Finding the pressure that gives SrRuO3 (cubic perovskite) a chosen change in volume per atom

The question is which pressure brings the change in volume per atom of SrRuO3 (cubic perovskite) to -4.71 %, within 0.20 %. Calculations with PBEsol in VASP answer it. Runs are possible only at 2.5, 5, 7.5 and 10 GPa.

Starting at 2.5 GPa yields -1.26 %. The first setting lay at the edge of the range. The resulting value was too high. The search could only continue in one direction. It continued with 7.5 GPa. The value there is -3.53 %. Fitting a straight line to the last two points puts the target at about 10.1 GPa. The run at 10 GPa, the nearest option, gives -4.58 %. The result lies within the tolerance. No further runs are needed.